We determine the pressure at which Ag4Bi (Ccce) attains a lattice parameter c of 4.950 Å to within 0.001 Å, using r2SCAN in VASP. No setting other than 0, 0.5, 1 and 1.5 GPa can be sampled.

At 0 GPa, the initial calculation yields 4.959 Å.

The value obtained so far is too high. It is known that pressure usually shortens the lattice parameters, so the search moves to 0.5 GPa and obtains 4.950 Å.

The search is complete after two runs, since this value matches the target within the tolerance.